The question addressed here is which biaxial strain in the (10-10) plane brings the density of Mg2TiGeO6 (R3) to 4.387 g/cm³, to within 0.007 g/cm³, and it is answered by a series of rigid-ion Morse calculations with LAMMPS. Runs are available at -2.4, -1.6, -0.8 and 0 % and at no other setting.

We begin at 0 %, where the calculation yields 4.298 g/cm³.

As the current result is too low and stretching a crystal usually lowers its density, the search continues on the side this indicates, with -0.8 %. That run gives 4.344 g/cm³.

A straight line through the last two runs reaches the target at about -1.55 %. The nearest available setting is -1.6 %, and there the calculation gives 4.390 g/cm³.

That is close enough to the target, so the search stops at this point, having taken three runs.